The aim of this search is an ionisation energy of 7.332 eV within 0.040 eV among 11 films with (001) faces that contain oxygen. The ionisation energy of each candidate was calculated individually with r2SCAN in VASP. Earlier calculations provide the mean nearest-neighbour distance for each candidate, as listed in the following table.

```
candidate      crystal structure    film  mean nearest-neighbour distance (Å)
BiVO4(001)                I4_1/a   5.8 Å                               1.8157
Hf2N2O(001)                 C2/c   7.2 Å                               2.0451
TiO2(001)                   Pbcn   4.9 Å                               1.8089
Al2Ge2O7(001)               C2/c  13.7 Å                               1.7416
TaNO(001)                 P2_1/c   5.2 Å                               1.9170
TaAlO4(001)                 P2/c   9.8 Å                               1.8613
MgZnO2(001)             I4_1/amd   6.4 Å                               2.0982
AgReO4(001)               I4_1/a  11.6 Å                               1.8739
ZrGeO4(001)               I4_1/a   5.3 Å                               1.8319
LaNbO4(001)               I4_1/a   5.9 Å                               1.9436
BiPO4(001)                  Cmcm  14.4 Å                               1.6686
```

Among films with (001) faces that contain oxygen, a larger mean nearest-neighbour distance has mostly gone with a lower ionisation energy in earlier results, and I chose candidates accordingly.

Starting with ZrGeO4(001), I obtain 7.708 eV.

Since the result exceeds the target, the next candidate has a larger mean nearest-neighbour distance. I took AgReO4(001) (1.8739 Å) and obtained 7.345 eV.

That is within the tolerance of the target, and I stopped the search at this crystal.